Selection among crystals that contain magnesium by minimum direct gap

Problem: from 13 crystals that contain magnesium, find a crystal with a minimum direct gap of 2.215 eV (tolerance 0.100 eV). The minimum direct gap is computed with rSCAN in VASP for one candidate at a time. Values of formation energy, known from earlier calculations, are as follows for each candidate.

```
candidate           formation energy (eV/atom)
MgZnTe2O8 (P2)                           -1.60
Li2MgC2O6 (R-3)                          -2.14
MgO (wurtzite)                           -2.95
Na2MgC2O6 (R-3)                          -2.09
MgCd2Te2S (I-4m2)                        -0.77
MgZnSeS (P3m1)                           -1.21
MgZnW2O8 (P2)                            -2.41
MgSe (zinc blende)                       -1.47
MgZnO2 (R-3m)                            -2.31
Mg3SeS2 (P3m1)                           -1.59
MgSe (wurtzite)                          -1.48
MgSe (rock salt)                         -1.46
MgZnSe2 (P3m1)                           -1.14
```

For crystals that contain magnesium, earlier results suggest that a higher formation energy usually comes with a smaller minimum direct gap, so the choice follows that trend.

The calculation for MgO, the first candidate, gives a minimum direct gap of 4.235 eV. A candidate with a higher formation energy should bring the value down. The next one is Li2MgC2O6, whose formation energy is -2.14 eV/atom, and it gives 5.904 eV. The rule of thumb fails for Li2MgC2O6, whose result moved away from the target. The formation energy is a guide, not a complete description, and further candidates are needed. Since the value exceeds the target, we turn to a crystal with a higher formation energy, MgCd2Te2S (-0.77 eV/atom). Its result is 1.558 eV. The last two points, taken on a straight line, give about -0.98 eV/atom as the formation energy for the target. The nearest remaining crystal is MgZnSe2, at -1.14 eV/atom, and it yields 2.214 eV. This crystal is the one sought, and the search ends.